The runs below search for the biaxial strain in the (100) plane that gives WMoSe4 (Pmma) a volume per atom of 21.2 Å³, allowing 0.1 Å³ either way. They were done with MACE-MPA-0+D3(BJ) in MACE 0.3.16. The settings covered by the runs are 0, +1, +2 and +3 %. No other settings can be checked with this data.

The first setting tried is 0 %, and the result is 20.6 Å³.

Because stretching a crystal usually gives it more volume, a value that is too low tells us which side to search next. The next setting is +2 %, with a result of 21.2 Å³.

That lies close enough to the target of 21.2 Å³, so no further runs are needed.